Search for the pressure at which BaS (rock salt) reaches a target mean nearest-neighbour distance

This section describes a search for the pressure that brings the mean nearest-neighbour distance of BaS (rock salt) to 3.183 Å, with a tolerance of 0.002 Å. All runs use PBE in Quantum ESPRESSO 7.5. No setting other than 0, 0.5, 1 and 1.5 GPa can be used in a run.

A first calculation at 0 GPa yields 3.220 Å. The value obtained so far is too high. Since pressure usually brings the atoms closer together, the next run is made with 1 GPa, which gives 3.195 Å. From a linear estimate based on the last two results, the target is expected near 1.48 GPa. The closest setting that can be used is 1.5 GPa, where 3.184 Å is obtained. The target is thereby met within the tolerance, so no further runs are made.

The runs described in this section are collected below in the sequence in which they were made.

| pressure (GPa) | mean nearest-neighbour distance (Å) |
|---|---|
| 0 | 3.220 |
| 1 | 3.195 |
| 1.5 | 3.184 |